Our question concerns AlB7N8 (Fmm2): for which pressure is its minimum direct gap equal to 4.29 eV, within a tolerance of 0.01 eV? We answer it by calculation, using GPAW 26.7.0 with r2SCAN+D3(BJ). Only the settings 0, 0.5, 1 and 2 GPa are available for the calculations.

At 0 GPa, the calculated value is 4.31 eV. Since the first run sat at the edge of the available settings and its value was too high, the remaining settings all lie on one side. Of these, 1 GPa is tried next and gives 4.26 eV. Assuming a straight line through the two most recent points, we expect the target at about 0.40 GPa. The run at 0.5 GPa, the nearest available setting, gives 4.28 eV. This lies within the tolerance, and we stop the search at this point.